### Finding the pressure that gives WAsI (P-6m2) a chosen density

The question is at which pressure the density of WAsI (P-6m2) reaches 10.790 g/cm³. A tolerance of 0.020 g/cm³ is allowed. Calculations with PBE+D3(BJ) in VASP answer it. We can run the calculation at 0, 1, 2 and 4 GPa, and at no other setting.

The first run is at 0 GPa. It gives 10.336 g/cm³. The value so far is too low. We know that pressure raises the density. The next setting is therefore 1 GPa. It gives 10.463 g/cm³.

The linear estimate from the last two runs is about 3.6 GPa. We run the nearest setting, 4 GPa. The result is 10.800 g/cm³. The result is close enough to 10.790 g/cm³. No further run is needed.